# Looking through crystals that contain yttrium for a crystal of the right band gap

Out of 10 crystals that contain yttrium, which one has a band gap of 4.3 eV, to within 0.2 eV? I calculated the candidates one by one with PBEsol in VASP. Before these calculations, the structures had been relaxed with a different method, PBE.

For each candidate, the known mean atomic mass is given in the following table.

```
candidate,structure,mean atomic mass (u)
LuY3O6,R3,53.77
Y3GaN4,P3m1,49.06
YAlGaN3,Cm,37.94
YSc,R-3m,66.93
LaYNb2O8,C2,45.13
Y4BrCl3O4,I4mm,50.49
Y2Al5In,I4/mmm,53.44
Y2InTl5,I4/mmm,164.32
YPt2Si2,P4/nmm,107.05
YGa3O6,R3,39.41
```

For crystals that contain yttrium, earlier results show that those with a higher mean atomic mass mostly have a smaller band gap. That helps decide which candidate to try next.

I started with Y4BrCl3O4, whose band gap comes out as 4.7 eV. This is too high. Going to a higher mean atomic mass leads to LuY3O6, at 53.77 u, which gives 4.3 eV. This crystal matches the target within tolerance, which ends the search.